Using VASP 6.6.1 and PBE, we look for the biaxial strain in the (001) plane at which the calculated volume per atom of Ba2TiSnO6 (P4/mmm) equals 13.6 Å³, allowing a deviation of 0.1 Å³. You are limited to the settings -1.6, -0.8, 0, +0.8 and +1.6 %, and no runs can be made at values in between.

The first calculation, at -0.8 %, yields 13.8 Å³. Our current result is too high, and we know that stretching a crystal usually gives it more volume. This tells us which side of the range to search, and the next run, with -1.6 %, gives 13.6 Å³. This lies within the tolerance of the target, so the search ends here.